Using PET-MAD-S 1.6 in UPET 0.3.1, we looked for the biaxial strain in the (001) plane at which the mean nearest-neighbour distance of Cs3KAg2Sb2 (Pm) comes to 3.2412 Å, allowing a deviation of 0.0020 Å. The available runs are restricted to -3, -1.5, 0 and +1.5 %, and intermediate settings were not computed.

At +1.5 %, the starting point, the result is 3.2578 Å. Given that stretching a crystal usually moves its atoms apart, a value that is too high points toward 0 %, and the run there gave 3.2519 Å. The last two runs, joined by a straight line, suggest roughly -2.7 %, and the nearest setting we could use, -3 %, yields 3.2222 Å. A straight line through the last two runs reaches the target at about -1.1 %. The nearest available setting is -1.5 %, which gives 3.2405 Å. That is close enough to the target, 3.2412 Å, and the search stops here after four runs.